**Finding a crystal with a chosen density among crystals of space group Amm2 that contain gold**

The question is which of 12 crystals of space group Amm2 that contain gold has a density of 9.59 g/cm³, within 0.20 g/cm³. The density is calculated with SevenNet-l3i5 in SevenNet, one candidate at a time.

Here are the candidates with their mean atomic mass, which is known beforehand.

```
candidate    mean atomic mass (u)
Ti2In3Au3                   128.9
Cu5AuSn2                     94.0
Cu4AgAu3Sn4                 119.0
Cu4Au3PdSn4                 118.9
Hf2In3Au3                   161.5
In3AuAs3P                    99.6
YNbCoAu                     109.4
NiCu4Au3Sn4                 114.9
Zr2In3Au3                   139.7
Sr4InAuN2                    86.3
Au2PbSbP                    150.8
Ni4CuAuSn2                   91.6
```

A rule of thumb from earlier work on crystals of space group Amm2 that contain gold: where the mean atomic mass is higher, the density is mostly higher. This guides the choice here.

For NiCu4Au3Sn4, the first one tried, the density is 10.61 g/cm³. To bring the value down, the next candidate needs a lower mean atomic mass. That is YNbCoAu, with 109.4 u, which gives 9.49 g/cm³. So this crystal is the one, found after two runs.